We look for the pressure at which AlBPN (P3m1) has a mean nearest-neighbour distance of 1.7664 Å. A result within 0.0010 Å of this counts as a match. All runs use PBEsol in Quantum ESPRESSO. It helps to know from the start that runs are possible only at 0, 2, 4 and 8 GPa and at no setting in between.

The first run, at 8 GPa, gives 1.7451 Å. Let us use what we know from physics. The current value is too low, and pressure usually brings the atoms closer together. That points us toward 2 GPa, and the calculation gives 1.7606 Å. The last two runs define a straight line, and that line reaches the target near −0.2 GPa. The closest setting on offer is 0 GPa. It gives 1.7662 Å. That result lies within the tolerance, and we can stop here. The search took three runs.